Finding a crystal with a wanted mean nearest-neighbour distance among crystals that contain lithium

Sought: a crystal among 8 crystals that contain lithium with a mean nearest-neighbour distance of 2.095 Å, to within 0.040 Å. Calculations use PET-MAD-S 1.6 in UPET, one candidate after another. The table gives the mean atomic mass, already known, for every candidate.

```
candidate           mean atomic mass (u)
Li2AgSn (F-43m)                     60.1
Li2MgGeSe4 (I-42m)                  53.3
Li2VAgO4 (P-6m2)                    29.6
LiPbAs (P4_2/mmc)                   96.4
LiAg3Br4 (C2/m)                     81.3
Li6MgI8 (Fm-3m)                     72.1
Li2HfN2 (P-3m1)                     44.1
Li8SnO6 (R-3)                       18.0
```

Earlier results for crystals that contain lithium show that those with a higher mean atomic mass mostly have a larger mean nearest-neighbour distance, and this guides the choice.

The first calculation, for Li2VAgO4, gives 1.915 Å. Too low, so the search moves to a higher mean atomic mass. Li2HfN2, at 44.1 u, gives 2.097 Å. Its result matches the target of 2.095 Å within the tolerance, and the search stops after two runs.